For BaPb2As2O8 (P1), the volume per atom depends on the biaxial strain in the (010) plane. Using PBEsol in VASP 6.6.1, we search for the biaxial strain in the (010) plane that gives 15.12 Å³, within 0.02 Å³. Consider only -2, -1, 0, +1 and +2 %, since runs at any other setting are not possible here.

A first calculation at +2 % gives 15.52 Å³. The value so far is too high. Since stretching a crystal usually gives it more volume, the next setting is 0 %. It gives 15.25 Å³. A linear estimate based on the last two runs gives about -1.0 %. At -1 %, the nearest available setting, the result is 15.13 Å³. The tolerance is satisfied, and the search is complete.